Runs with PBEsol in VASP 6.6.1 determine at which share of Ti replaced by Cr the volume per atom of Ti2CuS4 (spinel) comes to 16.478 Å³, within 0.050 Å³. Calculations can be run at 0, 25, 50, 75 and 100 % only.

At 50 % the result is 16.775 Å³. This is too high, and one run does not show which way to go. A second run at 25 % gives 16.978 Å³. By a straight line through the last two runs, the target lies near 87 %. At 75 %, the nearest available setting, the result is 16.451 Å³. That meets the target: 75 %, with 16.451 Å³.